# Maximum gap near the Fermi level across point defects in crystals that contain germanium: finding a suitable candidate

Target: a maximum gap near the Fermi level of 1.43 eV, within 0.08 eV. Candidates: 14 point defects in crystals that contain germanium. Method: r2SCAN in the unnamed plane-wave code, one crystal per run. From earlier calculations, the distance to the site's neighbours of each candidate is already known:

| candidate | crystal structure | defect | mean distance to neighbours (Å) |
|---|---|---|---|
| Mg2GeO4 | spinel | B-doped, cell of 56 atoms | 1.5329 |
| Ge2SnC3 | Cc | P-doped, cell of 36 atoms | 2.3358 |
| ZnGeP2 | I-42d | Se-doped, cell of 32 atoms | 2.5140 |
| Si4Ge | R-3m | Sb-doped, cell of 40 atoms | 2.5690 |
| ZnGeN2 | Pna2_1 | Cu-doped, cell of 32 atoms | 2.0341 |
| GeTe | R3m | Mg-doped, cell of 32 atoms | 3.0247 |
| ZnAg2GeSe4 | I-4 | Sn-doped, cell of 40 atoms | 2.5535 |
| Ge4Te3S | Cm | 4.17% Ga | 2.4886 |
| MgCu2GeTe4 | I-42m | Ag-doped, cell of 40 atoms | 2.7559 |
| Ca3GeO | Imma | Sb-doped, cell of 30 atoms | 3.3910 |
| GeS2 | I-42d | Te-doped, cell of 48 atoms | 2.5394 |
| Si3Ge4 | Imm2 | 8.33% As | 2.4985 |
| SiGeO4 | P2_1/c | 25% Sb | 2.0204 |
| Na2Ge3P3 | C2/m | Te-doped, cell of 48 atoms | 2.7055 |

In earlier results for point defects in crystals that contain germanium, candidates with a larger distance to the site's neighbours mostly showed a smaller maximum gap near the Fermi level. That trend guides the selection here.

1. Run 1: Sn-doped ZnAg2GeSe4, giving 0.63 eV.
2. That is below the target, so the next candidate should have a smaller distance to the site's neighbours: P-doped Ge2SnC3, whose distance to the site's neighbours is 2.3358 Å. It gives 1.49 eV.

That meets the requirement, and this crystal is the one the search was after. The search took two runs.